Out of 11 crystals that contain tantalum, the search looks for one with a shear modulus of 132.28 GPa ± 4.00 GPa. Each candidate is calculated in turn with PET-OMat-S in UPET 0.3.1.

Each candidate's volume per atom has already been calculated. The values are given in the table below.

| candidate | structure | volume per atom (Å³) |
|---|---|---|
| TaNbCN | P4/mmm | 11.13 |
| Ta6GaPb | Pm-3 | 18.48 |
| Ta3Te5Se | Cm | 25.60 |
| TaNb2C3 | Amm2 | 11.70 |
| CaMgTa2N4 | I-4m2 | 11.20 |
| TaCo4Ni3Si4 | Pm | 11.65 |
| TiTaN2 | P-6m2 | 10.18 |
| Ta3BeGa | Cmmm | 15.53 |
| TaNb2W5C6 | Pm | 11.81 |
| TaNiIr2Si4 | Pm | 14.23 |
| Ta5W3 | Cmm2 | 17.39 |

Among crystals that contain tantalum, a larger volume per atom has mostly gone with a lower shear modulus in earlier results, and the search uses this as a guide.

1. Ta5W3 is taken first. Its shear modulus comes out as 59.97 GPa.
2. This result is too low. A crystal with a smaller volume per atom is therefore next. This is TaNbCN, with a volume per atom of 11.13 Å³. It gives 133.19 GPa.

This value lies within the tolerance, which identifies the crystal sought. The search stops after two runs.